We search 12 crystals of space group Pmm2 for a minimum direct gap of 1.39 eV, within 0.05 eV, using rVV10 calculations in VASP, one candidate after another.

Before starting, look at the formation energy of the candidates, which earlier calculations provide:

| candidate | formation energy (eV/atom) |
|---|---|
| Ga2B2PN3 | -0.0437 |
| WMo3Te8 | -0.1201 |
| Ba2TaBiO6 | -2.6368 |
| GaB3As2N2 | 0.1523 |
| Sr2TaBiO6 | -2.6289 |
| AlB3As2N2 | -0.0251 |
| GaB3P2N2 | -0.0951 |
| SrPbPBr | -0.8566 |
| TaSn2BiO6 | -1.8559 |
| SrPbPCl | -0.9516 |
| TaPb2BiO6 | -1.8838 |
| AlGaS2Br2 | -1.0099 |

The choice is guided by earlier results for crystals of space group Pmm2, where a smaller minimum direct gap is mostly found together with a higher formation energy.

We start with AlB3As2N2. Its minimum direct gap comes out as 1.02 eV. Since the result is too low, we pick a crystal with a lower formation energy, namely SrPbPBr (-0.8566 eV/atom), and get 1.00 eV. Against the rule of thumb, SrPbPBr takes the result further from the target. Clearly formation energy is not the only factor, and the search continues. With the value below the target, TaSn2BiO6 is chosen for its lower formation energy of -1.8559 eV/atom. It yields 1.64 eV. That is too high, so the next candidate should have a higher formation energy: AlGaS2Br2, with -1.0099 eV/atom. It gives 1.41 eV. That is within the tolerance, so this crystal is the answer, found after four runs.